A search over crystals that contain oxygen for a target density

The goal is a density of 6.320 g/cm³, within 0.100 g/cm³. The candidates are 10 crystals that contain oxygen. We compute them one by one using r2SCAN in VASP 6.6.1.

The mean atomic mass is available for all candidates. Here are the values:

```
candidate          mean atomic mass (u)
Sr2CuTeO6 (I4/m)                   46.2
ZrSnPb2O6 (Fm-3m)                  72.0
MgZn5Cd2O8 (Pm)                    44.0
CaZrTiPbO6 (I-4)                   48.2
Ba2ScNbO6 (Pmm2)                   50.9
Y2GeO4 (I4/mmm)                    44.9
LiIO4 (I4_1/a)                     33.0
Bi2TeO6 (Cmce)                     71.3
Zn2PdPtO4 (R-3m)                   62.0
Ba2ZnTeO6 (Fm-3m)                  56.4
```

For crystals that contain oxygen, a higher mean atomic mass mostly goes with a higher density. That is what earlier results show. So it guides which candidate we pick.

The first candidate is LiIO4. Its density comes out at 4.480 g/cm³. We fell short. So we pick CaZrTiPbO6, which has a higher mean atomic mass of 48.2 u. The result is 6.318 g/cm³. That is close enough to the target. This crystal is the one, and it took two runs to find.